I looked for a crystal among 9 films with (0001) faces with an ionisation energy of 4.866 eV, within 0.090 eV, calculating the ionisation energy for one candidate at a time with HSE06@PBE in GPAW. Before these calculations, I relaxed all structures with PBEsol.

Each candidate's band gap was already available from earlier calculations. I list them here.

| candidate | crystal structure | film | band gap (eV) |
|---|---|---|---|
| YOF(0001) | R-3m | 6.3 Å | 6.25 |
| SiGe(0001) | R-3m | 12.8 Å, H-capped | 1.58 |
| Y2O3(0001) | P-3m1 | 5.8 Å | 5.64 |
| Al3InO6(0001) | – | 9 Å, In at the surface | 3.59 |
| C5S2O8(0001) | – | 8 Å, S at the surface | 3.85 |
| Si3N4(0001) | P6_3/m | 5.8 Å | 3.73 |
| Ga2O3(0001) | R-3c | 6.7 Å | 4.87 |
| Lu2O3(0001) | P-3m1 | 5.7 Å | 5.31 |
| MgSnO3(0001) | R-3 | 14.1 Å | 4.59 |

In earlier results for films with (0001) faces, the ones whose band gap is larger mostly have an ionisation energy that is higher. This trend, which I apply only within films with (0001) faces, guided the choice.

The ionisation energy of YOF(0001), the first candidate, is 7.603 eV. Because this is too high, I picked Al3InO6(0001) next, with a smaller band gap (3.59 eV). The calculation yields 5.793 eV. The value is above the target. Moving to a smaller band gap, I calculated SiGe(0001), whose band gap is 1.58 eV, and found 4.896 eV. With this result, the crystal meets the target value 4.866 eV, and no further candidates were needed.